The target is a Young's modulus of 217.8 GPa, with a tolerance of 10.0 GPa. There are 12 crystals that contain zirconium to choose from. Each Young's modulus comes from a PET-OMAD-S calculation in UPET. Earlier calculations give the mean nearest-neighbour distance for every candidate. They are listed here.

| candidate | structure | mean nearest-neighbour distance (Å) |
|---|---|---|
| ZrNbN2 | C2/m | 2.2109 |
| Sr6ZrO8 | Fm-3m | 2.3382 |
| Zr3TeSe3S2 | R3 | 2.6193 |
| MgZr2BrN3 | P4/mmm | 2.2425 |
| Mg4ZrSi2SnN8 | P1 | 1.9080 |
| Zr2Hf3N5 | Immm | 2.2466 |
| ZrTiSi2 | P-6m2 | 2.5328 |
| ZrNb2RuSi4 | Pm | 2.5139 |
| ZrHfTiN3 | P-6m2 | 2.1958 |
| Zr3Nb3CN5 | Cm | 2.1894 |
| ZrSi4GeN8 | R3m | 1.8652 |
| ZrTiTa12 | R-3 | 2.8207 |

The choice of candidate relies on earlier results for crystals that contain zirconium. In those results, the Young's modulus is mostly lower where the mean nearest-neighbour distance is larger.

1. First, ZrTiSi2 is calculated. It gives 167.3 GPa.
2. This lies below the target. Next is ZrNb2RuSi4, whose mean nearest-neighbour distance is smaller, at 2.5139 Å. Its result is 223.8 GPa.

The result is within the tolerance of the target. This crystal is the answer, found after two runs.